In this example we wanted to know at which pressure the volume per atom of MgZn2O3 (P3m1) reached 11.98 Å³, within 0.03 Å³. We answered this with SevenNet-0 calculations in SevenNet. We restricted ourselves to 0, 2, 4 and 6 GPa, because no calculations could be carried out at any other setting.

We began with a run at 0 GPa, which gave 12.37 Å³. We were too high at this stage. Since pressure lowers the volume per atom, we moved to 4 GPa, on the side that should correct this. That run gave 12.00 Å³. Since this was close enough to the target of 11.98 Å³, no further runs were needed.